**Zr3Ga2 (P4/mbm): finding the biaxial strain in the (001) plane that gives a chosen volume per atom**

At which biaxial strain in the (001) plane does the volume per atom of Zr3Ga2 (P4/mbm) come to 19.268 Å³, within 0.020 Å³? I answered this with PET-OMAD-S calculations in UPET. Runs can be done at -1.5, -0.75, 0, +0.75 and +1.5 % and at no other setting.

I began with a run at +0.75 % and got 19.518 Å³. At this point the result was too high. It is known that stretching a crystal usually gives it more volume, and that told me which side to search on. The next setting was -0.75 %, with a result of 19.276 Å³. Since this lies within the tolerance, no further runs were needed. The search took two runs in total.